Which biaxial strain in the (110) plane gives V2CN (P4/mmm) a minimum optical phonon frequency of 160.66 cm⁻¹, within 2.00 cm⁻¹? Calculations with PBE in VASP settle this. We can run the calculations only at -2.4, -1.6, -0.8 and 0 %.

The first run, at 0 %, gives 202.38 cm⁻¹. We begin at the edge of the range and get a value that is too high. This leaves one direction open, so we continue with −1.6 % and obtain 177.99 cm⁻¹.

A straight line through the last two runs reaches the target at about −2.74 %. The nearest available setting is −2.4 %, which gives 159.46 cm⁻¹. With this result inside the tolerance, the search is complete.